Which of the crystals of two elements reaches a target density

We search among 16 crystals of two elements for one with a density of 2.958 g/cm³ within 0.300 g/cm³, computing one candidate at a time with PBE in VASP.

Each candidate comes with a known mean atomic mass, as listed here:

| candidate | structure | mean atomic mass (u) |
|---|---|---|
| YV | CsCl type | 69.9 |
| Be4Se3 | P6mm | 39.0 |
| In2S | R3m | 87.2 |
| Ba2Br | R-3m | 118.2 |
| Si5Te | F-43m | 44.7 |
| Bi3O | Cu3Au type | 160.7 |
| TiC | P6/mmm | 29.9 |
| Nb3Sn | I4/mmm | 99.4 |
| Tl2Hg | cubic Laves | 203.1 |
| TlB | rock salt | 107.6 |
| Pd3Sn | Cu3Au type | 109.5 |
| GaPt | I-4m2 | 132.4 |
| Al4Cu | I4/mmm | 34.3 |
| KTi3 | Cu3Au type | 45.7 |
| Si3Br | I-4m2 | 41.0 |
| KOs | WC type | 114.7 |

The choice follows a trend seen in earlier results for crystals of two elements. Those with a higher mean atomic mass mostly also have a higher density.

We start with In2S. The calculation gives 5.108 g/cm³.

Since the result is too high, we go to a lower mean atomic mass: KTi3, at 45.7 u, gives 3.557 g/cm³.

The result lies above the target. We move to a lower mean atomic mass and choose Al4Cu (34.3 u), which yields 3.712 g/cm³.

The result for Al4Cu moves away from the target, against the rule of thumb. The mean atomic mass is not all that counts. We continue the search. To lower the result, we pick TiC, whose mean atomic mass is lower at 29.9 u. The calculation gives 2.818 g/cm³.

That is within the tolerance, so the search has found its crystal.